Among 11 crystals of two elements, the search looks for one with a Debye temperature of 462.2 K, within 30.0 K. Each candidate is calculated separately with r2SCAN in GPAW. The mean atomic mass of each candidate is already known and is listed below.

| candidate | structure | mean atomic mass (u) |
|---|---|---|
| NaPb3 | Cu3Au type | 161.1 |
| CuAu3 | Cu3Au type | 163.6 |
| SnC7 | P-43m | 25.3 |
| AgAu3 | Cu3Au type | 174.7 |
| CeB6 | Pm-3m | 29.3 |
| BeTe | zinc blende | 68.3 |
| ScCo | CsCl type | 51.9 |
| Au2Bi | cubic Laves | 201.0 |
| MgO | rock salt | 20.2 |
| TlSe | I4/mcm | 141.7 |
| NbSi | Cmmm | 60.5 |

Among crystals of two elements, a higher mean atomic mass mostly goes with a lower Debye temperature, according to earlier results. This guides the choice of candidates.

1. For Au2Bi, the first candidate, the result is 143.3 K.
2. The result is too low, so the next candidate has a lower mean atomic mass: TlSe, with 141.7 u. It gives 137.4 K.
3. The result for TlSe moved away from the target, against the rule of thumb, so mean atomic mass is not all that counts. The search continues. To raise the result, the search moves to a lower mean atomic mass, choosing BeTe (68.3 u). Its result is 339.7 K.
4. Drawing a straight line through the last two results places the target near a mean atomic mass of 23.9 u. Next is SnC7 (25.3 u), which gives 1029.4 K.
5. A straight line through the last two results puts the target at a mean atomic mass of about 60.7 u. Of the remaining candidates, NbSi comes nearest, at 60.5 u, and gives 482.3 K.

With this value inside the tolerance, the crystal is the one sought, and the workflow finishes after five runs.